# Finding the strain along [100] under uniaxial stress that gives Sr2HfTiO6 (P4/mmm) a target mean nearest-neighbour distance

At which strain along [100] under uniaxial stress does the mean nearest-neighbour distance of Sr2HfTiO6 (P4/mmm) come to 2.126 Å, within 0.001 Å? Calculations with PBEsol in VASP answer the question. For this question, the data set offers runs at -3, -1.5, 0, +1.5 and +3 % and nowhere else.

At 0 %, the first calculation yields 2.137 Å. The current value is too high, and stretching a crystal usually moves its atoms apart. The search therefore continues with −1.5 %, where it finds 2.125 Å.

The result is close enough to the target, and no further run is needed. Interpolated between the runs, exactly 2.126 Å corresponds to about −1.38 %.